**Finding the thickness of a film with (001) faces that gives CoIrSi2 (P2_1) a chosen mean nearest-neighbour distance**

For CoIrSi2 (P2_1), which thickness of a film with (001) faces gives a mean nearest-neighbour distance of 2.366 Å, within 0.001 Å? We answer this with calculations in the unnamed plane-wave code, using PBE. Only the settings 4.6, 9.2, 13.9 and 18.5 Å are available for calculation.

A first calculation at 9.2 Å yields 2.358 Å.
This is below the target. With only one result, the direction is not yet known, so a second run at 4.6 Å is needed. It yields 2.330 Å.
The direction was wrong, so we try 18.5 Å, on the opposite side. The result is 2.366 Å.
This is within the tolerance of the target, and the search is complete.